## How the mean nearest-neighbour distance of GaAs (wurtzite) responds to thickness of a film with (10-10) faces

The target is a mean nearest-neighbour distance of 2.441 Å for GaAs (wurtzite), with a tolerance of 0.001 Å. The setting varied is the thickness of a film with (10-10) faces. Each run uses PET-OMat-S+D3(BJ) in UPET 0.3.1. The set of possible settings was limited to 3.5, 6.9, 10.4 and 13.8 Å.

A first calculation at 10.4 Å returns 2.435 Å.
The result is below the target. With only one point, the direction is unknown. A run at 6.9 Å gives 2.422 Å.
That step led away from the target. So the next setting is 13.8 Å, in the opposite direction. The result is 2.441 Å.
The result falls within the tolerance. In total, the search took three runs.